Question: at which biaxial strain in the (001) plane does the volume per atom of AsTe (rock salt) reach 25.42 Å³, within 0.04 Å³? Calculations with PBEsol in VASP 6.6.1 answer it. Runs are available only at -1, -0.5, 0, +0.5 and +1 %.

Run 1 at 0 % gives 25.03 Å³.

So far the value is too low. The search moves to +0.5 % because stretching a crystal usually gives it more volume. Result: 25.23 Å³.

By a straight line through the last two results, the target lies near +0.98 %. So the next run is at +1 %. It gives 25.44 Å³.

That is close enough to 25.42 Å³. Search done after three runs.